**Which pressure gives the wanted lattice parameter a for TaAl3 (I4/mmm)**

Target: a lattice parameter a of 3.8061 Å for TaAl3 (I4/mmm), within 0.0040 Å. The setting to vary is the pressure. All runs use PBE in CP2K 2026.2. The search is limited to 0, 3, 6 and 9 GPa. Runs cannot be made at any other setting.

The search starts at 0 GPa. The result is 3.8565 Å.

So far the result is too high. Since pressure usually shortens the lattice parameters, the search moves to 6 GPa. That run gives 3.8041 Å. This lies within the tolerance. The search took two runs.